We look for a crystal with a density of 4.069 g/cm³, give or take 0.060 g/cm³, among 10 crystals that contain scandium. The calculations use PBE in VASP and are done for one candidate at a time. The mean atomic mass is already known for every candidate, as listed below.

| candidate | mean atomic mass (u) |
|---|---|
| ScGa2InN4 (Pmmm) | 44.41 |
| Mg2ScTaO6 (Pmm2) | 37.05 |
| ScIn2N3 (Cmc2_1) | 52.77 |
| CaSc2NbO6 (R32) | 31.89 |
| LaScF6 (P-3m1) | 37.23 |
| Sc4AlInBN7 (Cm) | 30.75 |
| ScBN2 (Pmmn) | 20.95 |
| ScGaBN3 (P3m1) | 27.92 |
| ScAlIn2O6 (P4/mmm) | 39.76 |
| YScAl2N4 (Cm) | 30.48 |

Earlier calculations on crystals that contain scandium show that the density mostly increases with the mean atomic mass. This rule, which we apply only to crystals that contain scandium, guides the choice.

Starting with ScIn2N3, we find a density of 5.628 g/cm³. This is too high, so we turn to a crystal with a lower mean atomic mass: LaScF6, with 37.23 u. It gives 4.054 g/cm³. That matches the target of 4.069 g/cm³, and the search is complete.